Which of 11 crystals of space group Imma that contain oxygen has a band gap of 1.04 eV, within 0.10 eV? To answer this, the candidates are calculated one at a time with PBEsol in VASP 6.6.1.

For each candidate, the formation energy is already known from earlier calculations. The following table gives these values.

| candidate | formation energy (eV/atom) |
|---|---|
| SrRuO3 | -1.91 |
| BaZrSn2O7 | -2.38 |
| LuZr2AlO7 | -3.12 |
| CdNiO4 | -0.60 |
| Mg3SiO | -1.07 |
| LaGaO3 | -2.81 |
| WO3 | -2.19 |
| LaInO3 | -2.58 |
| LaAlO3 | -3.45 |
| LiTiCrO4 | -2.59 |
| ZnGeSnO4 | -1.32 |

For crystals of space group Imma that contain oxygen, a higher formation energy mostly goes with a smaller band gap. The search uses this as a guide.

ZnGeSnO4 is the first candidate. Its band gap is 0.52 eV.

This falls short of the target. The next crystal, SrRuO3, has a lower formation energy of -1.91 eV/atom. Its result is 0.00 eV.

The result for SrRuO3 moved away from the target. This goes against the rule of thumb. So the formation energy is not all that counts. The search goes on. Since the result lies below the target, I pick LiTiCrO4, whose formation energy is lower at -2.59 eV/atom. It gives 0.95 eV.

That matches the target. No further crystal needs to be checked.